## Search over biaxial strain in the (0001) plane for a specified mean nearest-neighbour distance of Ti4Co7Si3Ge3 (R3m)

We require the biaxial strain in the (0001) plane that brings the mean nearest-neighbour distance of Ti4Co7Si3Ge3 (R3m) to 2.389 Å (tolerance 0.002 Å). Runs were made with UPET at the PET-OMat-S level. Runs are limited to -3, -2, -1 and 0 %, and no intermediate settings are available.

At 0 % the result is 2.401 Å. Because stretching a crystal usually moves its atoms apart, a value that is too high points towards -1 %. That setting is run next and yields 2.388 Å. That lies within tolerance, and no further runs are needed.